### Adjustment of number of layers to reach a target electron affinity in MoS2 (P6_3/mmc)

Calculations with r2SCAN in VASP are used to find the number of layers at which the electron affinity of MoS2 (P6_3/mmc) comes to 4.26 eV, to within 0.01 eV. The crystal structures had been relaxed with PBE+D3(BJ) beforehand. Calculations are available only at 1, 2, 3 and 5 layers.

The first run, at 1 layer, gives 4.20 eV. A value that is too low at the very edge of the range leaves only one direction open. Accordingly, 2 layers is tried next, with a result of 4.26 eV. This is within the tolerance of the target, and the search ends here.